**Which of the point defects in crystals that contain carbon reaches the wanted change in volume per atom?**

This page follows a search among 10 point defects in crystals that contain carbon for a change in volume per atom of -5.70 %, within 0.07 %. Each candidate gets its own PBEsol calculation in VASP. Previous calculations supply the distance to the site's neighbours for all candidates. We list them here.

```
candidate  crystal structure                      defect  mean distance to neighbours (Å)
TaNbCN                  R-3m   W-doped, cell of 32 atoms                            2.193
Hf2TlC              P6_3/mmc   B-doped, cell of 32 atoms                            2.292
CaC2                    C2/c                       25% N                            1.223
ZrWCO                    R3m  Hf-doped, cell of 28 atoms                            2.197
Hf5Nb3C8              P4/mmm                     6.25% P                            2.364
MoC                  WC type  Nb-doped, cell of 36 atoms                            2.219
Zr3MoC4                 C2/m                    16.7% Sc                            2.287
Hf2Si3C5                P3m1   Y-doped, cell of 40 atoms                            2.243
Si5C3                     Pm  As-doped, cell of 32 atoms                            1.949
HfNbCN                   R3m  Zr-doped, cell of 28 atoms                            2.264
```

Earlier results for point defects in crystals that contain carbon show that those with a larger distance to the site's neighbours mostly have a larger change in volume per atom. We use this to guide the choice.

Our first calculation, for W-doped TaNbCN, yields -0.28 %. This is too high, so we move to a crystal with a smaller distance to the site's neighbours: CaC2 with 25% N, with 1.223 Å. It gives -5.66 %. That makes this crystal the one we want, and we stop here.